**Adjustment of pressure to meet a volume per atom specification for SiPbP2 (R3m)**

Question: at which pressure does the volume per atom of SiPbP2 (R3m) reach 24.004 Å³, within 0.100 Å³? Calculations with PET-OMAD-S+D3(BJ) in UPET are used to answer it. Runs are available only at 0, 1, 2 and 4 GPa.

The first run, at 4 GPa, gives 22.011 Å³. Current result: too low. It is known that pressure lowers the volume per atom. That points to 1 GPa, which gives 23.451 Å³. From the last two points, a linear estimate places the target at about −0.2 GPa. The run at 0 GPa, the closest setting, returns 24.071 Å³. The result meets the target (24.004 Å³) within tolerance. Search complete.

All runs described above are listed below in the order they were made.

| pressure (GPa) | volume per atom (Å³) |
|---|---|
| 4 | 22.011 |
| 1 | 23.451 |
| 0 | 24.071 |